Goal: a mean nearest-neighbour distance of 2.61 Å ± 0.01 Å for AlTe (single layer), by varying the share of Te replaced by Se. Calculations: PET-MAD-S 1.6, UPET. The calculations can be run at 0, 16.7, 50, 83.3 and 100 % and at no other setting.

First, at 16.7 %, the result is 2.58 Å.

Too low, but which way to go is not yet known. At 83.3 %: 2.47 Å.

Wrong direction, so the next run goes to the other side, at 0 %: 2.61 Å.

The target of 2.61 Å is met within the tolerance, and the search stops here.